**The degree of spin polarisation near the Fermi level as a criterion for choosing among crystals that contain aluminium**

There are 8 crystals that contain aluminium to choose from. We look for one with a degree of spin polarisation near the Fermi level of 31 %, within 1 %, calculating one candidate at a time with PBE+D3(BJ) in GPAW.

The mean atomic mass of every candidate is already known. The table lists it.

| candidate | mean atomic mass (u) |
|---|---|
| VAlSe4 (P2/m) | 66 |
| VAlAs2I2 (Cm) | 80 |
| VAlTe4 (P2/m) | 98 |
| Al2CuSnO6 (P-3m1) | 33 |
| VAlTe2Se2 (Pm) | 82 |
| VAlTe4 (P-6m2) | 98 |
| VAlSe2S2 (Pm) | 50 |
| VAlS4 (P-6m2) | 34 |

Among crystals that contain aluminium, a higher mean atomic mass has in earlier results mostly gone together with a lower degree of spin polarisation near the Fermi level. The search draws on this tendency.

The search starts with VAlTe2Se2. The result is 34 %.

Since the value is too high, the next candidate should have a higher mean atomic mass. For VAlTe4 (P2/m) (98 u), the result is 31 %.

With this result the target is met within the tolerance. This crystal is the answer, and the search took two runs.